For GeBiSb3Te7 (P3m1), the question is which biaxial strain in the (11-20) plane gives a volume per atom of 30.709 Å³, with a tolerance of 0.100 Å³. The runs use rev-vdW-DF2 in VASP 6.6.1. Calculations are available only at -4.5, -3, -1.5 and 0 %.

Starting at -4.5 %, the result is 30.109 Å³.

The value found up to this point is too low. Stretching a crystal usually gives it more volume, so the search moves to -1.5 %, where the result is 31.397 Å³.

A linear estimate from the two latest runs gives about -3.1 %. Running at -3 %, the closest available setting, yields 30.738 Å³.

The target is reached within the tolerance, and the search finishes here.